Here are 12 crystals of three elements. We want one whose effective hole mass comes to 0.7 mₑ, within 0.1 mₑ. Candidates are calculated one after another with GLLB-SC in GPAW 26.7.0. These calculations start from structures relaxed with PBEsol.

The following table shows the minimum direct gap of each candidate. These values come from earlier calculations.

```
candidate,minimum direct gap (eV)
ZnSiO3 (Ibam),6.64
Al2GaAs3 (I-4m2),2.19
SiGeO4 (C222_1),7.71
Al2AsP (P3m1),3.33
Ga3P2N (Cc),1.97
AlBO3 (R-3c),10.09
ZnAl2S4 (spinel),4.03
Ge2Bi2Te5 (Cm),0.71
AlInAs2 (P3m1),1.20
GaBP2 (P3m1),1.43
PbClF (P4/nmm),5.94
Mg5Cd3S8 (P-4),4.54
```

The choice of candidates draws on a trend seen in crystals of three elements. There, a larger minimum direct gap mostly goes with a larger effective hole mass.

1. We start with ZnSiO3. The calculation gives 1.7 mₑ.
2. The result is too high. The next pick is Al2AsP, with a smaller minimum direct gap of 3.33 eV. It returns 0.4 mₑ.
3. Drawing a straight line through the last two results suggests a minimum direct gap of about 4.09 eV. Next is ZnAl2S4, which comes nearest with 4.03 eV. It returns 0.7 mₑ.

This crystal is the one the search was looking for.